Which pressure gives Li2AuGe (F-43m) a volume per atom of 13.9 Å³, within 0.1 Å³? Each run is an r2SCAN calculation in VASP. Runs are limited to 0, 1.5, 3 and 4.5 GPa.

Starting at 0 GPa, the result is 14.7 Å³. So far the result is too high. Because pressure lowers the volume per atom, the search moves to 1.5 GPa. The result there is 14.4 Å³. The last two points put the target near 4.0 GPa on a straight line. Run at 4.5 GPa, the nearest available, gives 13.9 Å³. This is within the tolerance, so the search ends.